For Al2O3 (R-3c), the share of Al replaced by Ga is sought that brings the transverse speed of sound to 5.677 km/s, within 0.100 km/s, using r2SCAN calculations in VASP. No setting other than 0, 25, 50, 75 and 100 % can be run.

At 50 %, the first run yields 5.029 km/s. One run cannot show the direction for a value below the target. A run at 75 % is added and gives 4.480 km/s. A straight line through the two latest results meets the target near 20 %, so the next run uses 25 % and gives 5.638 km/s. That result meets the target of 5.677 km/s within the tolerance. The search stops after three runs.